# Finding the shear strain between [110] and [001] that gives Si (diamond) a chosen minimum direct gap

Target: a minimum direct gap of 2.33 eV for Si (diamond), within 0.02 eV. The setting to vary is the shear strain between [110] and [001]. All runs use r2SCAN in the unnamed code. Only 0, +1.12, +2.25 and +3.38 % can be used. Other settings are not available for runs.

The search starts at 0 %. The result is 2.74 eV. Run one sat at the edge of the available settings. It came out too high. The remaining candidates all lie on one side. Next is +2.25 %. Its value is 2.48 eV.

The last two runs define a straight line. It meets the target near +3.5 %. The run is made at +3.38 %, the nearest setting, and gives 2.34 eV. This lies within the tolerance. The search took three runs.

The table lists all runs described above. They appear in the order they were made.

| strain (%) | minimum direct gap (eV) |
|---|---|
| 0 | 2.74 |
| 2.25 | 2.48 |
| 3.38 | 2.34 |